## Screening crystals that contain molybdenum for a target volume per atom

One candidate at a time, r2SCAN runs in VASP look for a crystal among 13 crystals that contain molybdenum with a volume per atom of 10.4 Å³, within 0.2 Å³.

The mean atomic mass of each candidate is already known:

```
candidate,mean atomic mass (u)
W3MoN4 (P3m1),87.9
TaWMo2As2P2 (Pmm2),96.1
TiMo7 (P2/m),89.9
W2MoSe9 (P-3m1),97.9
NbMoN2 (P6_3/mmc),54.2
WMoSi3Ge (Cm),72.8
WMoP3N (Cm),64.5
TiW2MoSi5 (Cm),72.4
TiNbMoSi6 (P2),45.0
SrMoSnO6 (P312),44.3
ZnMoN2 (P6_3/mmc),47.3
Ru5Mo3 (R32),99.2
NbRu2Mo (I4/mmm),97.7
```

For crystals that contain molybdenum, earlier results suggest that the volume per atom is mostly larger where the mean atomic mass is higher, so the choice follows the mean atomic mass.

First up is Ru5Mo3, at 14.6 Å³.

The result is too high. Next comes W3MoN4, whose mean atomic mass is lower (87.9 u). It gives 11.8 Å³.

To come down, the next choice is TiW2MoSi5, whose mean atomic mass of 72.4 u is lower. It gives 14.0 Å³.

TiW2MoSi5 breaks the rule of thumb and moves away from the target. Since mean atomic mass is not all that counts, the search goes on. To come down, the next choice is NbMoN2, whose mean atomic mass of 54.2 u is lower. It gives 10.5 Å³.

This crystal fits the target, so the search stops here.